We are looking for a crystal among 9 crystals of two elements whose band gap is 6.0 eV, give or take 0.2 eV. Each candidate is calculated separately with r2SCAN+SOC in VASP 6.6.1. The geometries come from an earlier relaxation with PBE.

The following table gives the known mean atomic mass for each candidate.

| candidate | mean atomic mass (u) |
|---|---|
| TiC (zinc blende) | 29.94 |
| InP (zinc blende) | 72.90 |
| HfN (zinc blende) | 96.25 |
| GaSb (zinc blende) | 95.74 |
| RbF (rock salt) | 52.23 |
| Sn3Sb5 (P4mm) | 120.62 |
| KF (rock salt) | 29.05 |
| CsF (rock salt) | 75.95 |
| AlSb (zinc blende) | 74.37 |

Within crystals of two elements, earlier results link the two properties. Crystals with a higher mean atomic mass mostly have a smaller band gap, and we pick the next candidate with this in mind.

1. For Sn3Sb5, the first crystal we try, the result is 0.0 eV.
2. That is too low, so we move to a crystal with a lower mean atomic mass: RbF, at 52.23 u. It gives 6.1 eV.

With this result, the crystal we were after has been found.